### Using share of Al replaced by In to adjust the longitudinal speed of sound of GaAlN2 (P3m1)

The question is this. At which share of Al replaced by In does the longitudinal speed of sound of GaAlN2 (P3m1) reach 8.823 km/s, within 0.100 km/s? We answer it with calculations using r2SCAN in the unnamed plane-wave code. The available settings are limited to 0, 33.3, 66.7 and 100 %. Other settings cannot be computed.

A first calculation at 33.3 % gives 7.800 km/s.

We are below the target so far. To learn which way to go, we calculate at 100 % as well, which gives 6.292 km/s.

The last change went the wrong way. The next setting, 0 %, lies on the other side and yields 8.798 km/s.

This is within the tolerance of the target, so the search ends after three runs.